### A search among crystals that contain phosphorus for a given shear modulus

We calculate the shear modulus of 9 crystals that contain phosphorus one after the other with MACE-MPA-0+D3(BJ) in MACE, until a value lies within 1 GPa of 25 GPa. Values of volume per atom from earlier calculations are available for all candidates and are shown in the following table.

| candidate | structure | volume per atom (Å³) |
|---|---|---|
| In5SbAs2P2 | I-4m2 | 28.638 |
| Ga6Sb3As2P | Cm | 25.228 |
| AlIn7As2P6 | Pm | 25.754 |
| AlIn5P2N4 | Cm | 17.213 |
| Ga4SbAs2P | P3m1 | 23.664 |
| AlGa2In3As3P3 | P31c | 24.307 |
| Al4InSb4P | I-4 | 27.608 |
| Al2PN | P3m1 | 14.826 |
| Ca3Ag3AsP2 | P-6 | 19.808 |

The search draws on a trend seen earlier for crystals that contain phosphorus: a larger volume per atom mostly comes with a lower shear modulus.

1. The first candidate is Ga4SbAs2P, with a shear modulus of 33 GPa.
2. The result exceeds the target. Moving to a larger volume per atom, we take In5SbAs2P2 (28.638 Å³), which gives 21 GPa.
3. From a straight line through the last two points, the target lies at a volume per atom of about 26.980 Å³, so Al4InSb4P, the nearest remaining candidate at 27.608 Å³, is next and gives 25 GPa.

Result: Al4InSb4P, with 25 GPa, meets the target of 25 GPa.